## Finding the biaxial strain in the (001) plane at which CsSnI2Br (P4/mmm) reaches a target density

We look for the biaxial strain in the (001) plane at which CsSnI2Br (P4/mmm) has a density of 4.302 g/cm³. A difference of 0.010 g/cm³ is allowed. The runs use PBEsol in VASP. Only a fixed set of settings can be used. These are -1.5, -0.75, 0, +0.75 and +1.5 %.

Our first calculation is at 0 %. It yields 4.420 g/cm³. So far the result is too high. Because stretching a crystal usually lowers its density, the next setting is +0.75 %. It gives 4.363 g/cm³.

The linear estimate from the last two runs is about +1.55 %. The closest setting we can use is +1.5 %. There the result is 4.306 g/cm³. That is within the tolerance, so the search stops here.